Among 11 films that contain bromine, one is sought whose electron affinity equals 4.1 eV to within 0.1 eV. Calculations with LDA in CP2K are made for a single candidate at a time. Prior to these calculations, all structures had been relaxed using r2SCAN. Earlier calculations give the following values of band gap for the candidates.

| candidate | crystal structure | film | band gap (eV) |
|---|---|---|---|
| Cs2SnBr6(111) | Fm-3m | 12.5 Å | 1.5 |
| Cs2MgCdBr6(10-10) | P-3m1 | 6.6 Å | 3.4 |
| AgBr(110) | rock salt | 14.0 Å | 0.4 |
| Cs2ScCoBr6(10-10) | P-3m1 | 13.1 Å | 0.6 |
| Rb2CuBr2Cl2(001) | Cmce | 7.1 Å | 0.7 |
| MgInBr3(001) | Pnma | 15.1 Å | 2.0 |
| Si2Ge2Br(0001) | – | 13 Å, H-capped, Br at the surface | 0.4 |
| CdBiS2Br(010) | C2/m | 8.0 Å | 1.7 |
| CsCaBr3(10-10) | P6_3/mmc | 13.4 Å | 4.1 |
| Na3BrCl2(110) | I4/mmm | 5.7 Å | 4.6 |
| RbKIBr(110) | P4/mmm | 3.5 Å | 3.9 |

For films that contain bromine, previous results indicate that the electron affinity is mostly smaller where the band gap is larger, and the search makes use of this.

1. Cs2SnBr6(111) is taken first, and its electron affinity is 5.0 eV.
2. With the value above the target, a candidate with a larger band gap is needed, and MgInBr3(001) (2.0 eV) gives 4.1 eV.

This is the crystal that was sought, and the search ends here.